### Search among crystals of space group I-4 for a crystal with a set effective hole mass

The question addressed is which of 11 crystals of space group I-4 has an effective hole mass of 0.250 mₑ, within 0.010 mₑ. The effective hole mass is calculated one candidate at a time with LDA in GPAW 26.7.0. The band gap of each candidate, as known from earlier calculations, is listed in the following table.

```
candidate,band gap (eV)
ZnAlGaS4,2.79
Zn2SiGeP4,0.97
Li2AlGaTe4,1.63
Ga2HgSe4,0.90
ZnCdSi2As4,0.89
BPSe4,0.78
GaCu2BSe4,1.00
LiGa2CuTe4,0.92
Ga2CdSe4,1.30
Al2CdTe4,1.61
HfHg2Se4,1.01
```

Earlier results for crystals of space group I-4 show that those with a larger band gap mostly have a larger effective hole mass. This trend is used to guide the choice of candidates. A first calculation was made for Ga2HgSe4, giving 0.194 mₑ. To bring the result up, a candidate with a larger band gap is needed. The next calculation is for HfHg2Se4, with a band gap of 1.01 eV, and gives 0.869 mₑ. The last result lies above the target, which points to a crystal with a smaller band gap. LiGa2CuTe4, at 0.92 eV, produces 0.226 mₑ. Since the result was too low, GaCu2BSe4 was chosen next for its larger band gap of 1.00 eV. A value of 0.350 mₑ was obtained. That is too high, so the next candidate should have a smaller band gap: Zn2SiGeP4, with a band gap of 0.97 eV. It gives 0.253 mₑ. With this result, the crystal sought is identified, and the search is stopped.